Objective: the strain along [001] under uniaxial stress at which Ge4TeSe2S (Pm) has a band gap of 0.51 eV, to within 0.01 eV. Method: LDA as implemented in GPAW. Structural relaxation was performed with rev-vdW-DF2 before the property calculations. Calculations are available only at the following settings: 0, +1.5, +3 and +4.5 %.

At 0 %, the initial calculation yields 0.64 eV.

An extreme setting was tried first. Its result was too high, which leaves only the settings on one side of it. Of these, +3 % is run next and gives 0.51 eV.

This lies within the tolerance, and the search ends.